## A search over the strain along [0001] under uniaxial stress for a target band gap in AlGaInN3 (P3m1)

The aim is a band gap of 1.947 eV for AlGaInN3 (P3m1), within 0.020 eV, by changing the strain along [0001] under uniaxial stress. Each setting was calculated with HSE06@PBE, using GPAW. The structures were not relaxed with the same method. That step had been done with PBEsol beforehand. Since the calculations can only be done at -2.4, -1.2, 0, +1.2 and +2.4 %, the question really comes down to which of these settings gets closest.

The first run, at +1.2 %, gives 1.843 eV.

Since the result falls short and one run says nothing about the direction, the next step is simply a test at 0 %. That gives 1.943 eV. That is within the tolerance, so the search stops here.